The task was to find the biaxial strain in the (10-10) plane that brought the band gap of Al5GaN6 (P31m) to 3.434 eV, within 0.020 eV. Each run was a PBEsol calculation done in VASP 6.6.1. We restricted ourselves to 0, +1, +2 and +3 %, because no calculations could be carried out at any other setting.

At 0 %, the first calculation gave 3.716 eV.

We had started at one end of the range, and the result there was already too high. Because no setting lay further out on that side, the search could only continue in the other direction. The next run used +2 % and returned 3.432 eV. This was within the tolerance, so the search stopped here.